# Searching over the biaxial strain in the (001) plane for a chosen density of TiO2 (P4_2/mnm)

Using PET-MAD-S 1.6 in UPET, I searched for the biaxial strain in the (001) plane at which TiO2 (P4_2/mnm) has a density of 4.25 g/cm³, within 0.01 g/cm³. The available runs are at -1, -0.5, 0, +0.5 and +1 %, and computing at any other setting was not possible.

I began at +1 % and got 4.19 g/cm³.

The value so far is too low. Since stretching a crystal usually lowers its density, the next setting to try is 0 %, which gave 4.25 g/cm³. That matches 4.25 g/cm³ within tolerance, so the search is done.